### Finding a crystal with a given density among crystals that contain sodium

The question is which of 11 crystals that contain sodium has a density of 2.01 g/cm³. A tolerance of 0.20 g/cm³ is allowed. Each candidate is calculated one at a time with LDA in SIESTA 5.4.2.

The following table shows the mean atomic mass for each candidate. These values are known in advance.

```
candidate           mean atomic mass (u)
NaPN2 (I-42d)                       20.5
NaAlTe2 (I-42d)                     76.3
Na2Li2SeS (R3m)                     28.5
Na2TaNbO6 (P4/mmm)                  41.6
NaAu (Fd-3m)                       110.0
NaYO2 (P6_3/mmc)                    36.0
Na3LiO2 (R-3m)                      18.0
KNaTaNbO6 (Pmmm)                    43.2
NaBiO2 (P6_3/mmc)                   66.0
NaInSe2 (R-3m)                      73.9
NaHS (Pbcm)                         18.7
```

We limit the rule to crystals that contain sodium. For these, earlier results show that a higher mean atomic mass mostly means a higher density. The next candidate is chosen accordingly. First candidate: NaYO2, with a density of 3.66 g/cm³. The result lies above the target. So we move to a lower mean atomic mass. Na3LiO2, with 18.0 u, gives 1.73 g/cm³. The linear estimate from the last two results is a mean atomic mass of about 20.6 u. The closest remaining candidate is NaPN2, with 20.5 u. Its result is 3.21 g/cm³. The value is too high. We choose NaHS, whose mean atomic mass is lower, at 18.7 u. It returns 2.02 g/cm³. This crystal fits. The search is complete after four runs.